**Which pressure gives Hf3Nb3C4 (P3m1) the wanted lattice parameter c**

The aim is to find the pressure at which the lattice parameter c of Hf3Nb3C4 (P3m1) comes to 15.642 Å, within 0.020 Å, using PBEsol calculations in Quantum ESPRESSO. Calculations can be carried out only at the following settings: 0, 4, 8, 12 and 16 GPa.

A first run at 8 GPa yields 15.558 Å. Because pressure usually shortens the lattice parameters, a value that is too low indicates which side to search next. The choice is 0 GPa, giving 15.735 Å. From a linear estimate through the last two runs, the target lies near 4.2 GPa. The run at 4 GPa, the closest available, gives 15.643 Å. Here the result falls within the tolerance, which concludes the search.

Below, each run described above appears in the sequence in which it was performed.

```
pressure (GPa)   c (Å)
8               15.558
0               15.735
4               15.643
```